# The density of GaInN2 (Pmc2_1) as a function of the share of N replaced by As

We want to find the share of N replaced by As at which the density of GaInN2 (Pmc2_1) reaches 6.407 g/cm³, within 0.060 g/cm³. To answer this, we run PBEsol calculations in the unnamed code. For this question, results are available only for 0, 25, 50, 75 and 100 %.

A first run at 0 % gives a value of 6.638 g/cm³. Too high at the first, end-of-range setting. That leaves settings on one side only. The next, 25 %, gives 6.407 g/cm³. This is within the tolerance, so the search ends here.